The target is an elastic constant C13 of 98 GPa, with a tolerance of 4 GPa, and the candidates are 9 crystals of space group P4/mmm. Their elastic constant C13 is calculated one by one with PBE+D3(BJ) in CP2K.

The volume per atom of each candidate, known from earlier calculations, is listed in the table below.

```
candidate  volume per atom (Å³)
SrGe2PbO6                 11.68
CsRbCl2                   33.39
RbGeIBr2                  35.38
SrMgF4                    13.55
RbSrIBr2                  44.64
SrCaGe2O6                 11.14
SrCaF4                    15.26
RbSnIBr2                  41.64
CsRbI2                    45.56
```

Earlier results suggest a useful rule for crystals of space group P4/mmm: where the volume per atom is larger, the elastic constant C13 is mostly lower. The search followed this rule in choosing candidates.

The first candidate is CsRbCl2, and its elastic constant C13 comes out as 7 GPa.

With the result too low, SrCaGe2O6 is chosen next for its smaller volume per atom of 11.14 Å³. It gives 95 GPa.

This value meets the target within the tolerance, so this crystal is the one being looked for.